The question is at which pressure the Young's modulus of Re (hcp) reaches 487.73 GPa, within 2.00 GPa. Calculations with PBEsol in VASP 6.6.1 provide the answer. Only the settings 0, 2, 4 and 8 GPa can be examined, as the runs are restricted to these values.

The first calculation, at 0 GPa, gives 479.78 GPa. With the first run placed at one end of the range of settings and its result too low, the remaining candidates all lay on one side, and the following run, at 4 GPa, gave 495.67 GPa. The straight line connecting the two latest results crosses the target at about 2.0 GPa, and the nearest available choice, 2 GPa, gives 487.77 GPa. This lies within the tolerance, and the search ended there.

The following table gathers all of the runs described above, arranged in the order in which they were made.

```
pressure (GPa)  Young's modulus (GPa)
0                              479.78
4                              495.67
2                              487.77
```